AlCuPt (I4mm): the pressure is sought at which the lattice parameter a equals 3.11 Å within 0.01 Å. Runs use PBEsol in VASP. Runs are available only at 0, 3, 6 and 9 GPa.

First run, at 9 GPa: 3.03 Å.

The last result was too low. Given that pressure usually shortens the lattice parameters, 6 GPa is chosen next. It yields 3.05 Å.

The value moved toward the target without reaching it, so the next run goes further, to 3 GPa. It gives 3.08 Å.

By a linear estimate the target lies at about 0.0 GPa. The next run is at the nearest available setting, 0 GPa: 3.11 Å.

The result lies within tolerance. Total: four runs.

All runs described above are listed below in the order performed.

| pressure (GPa) | a (Å) |
|---|---|
| 9 | 3.03 |
| 6 | 3.05 |
| 3 | 3.08 |
| 0 | 3.11 |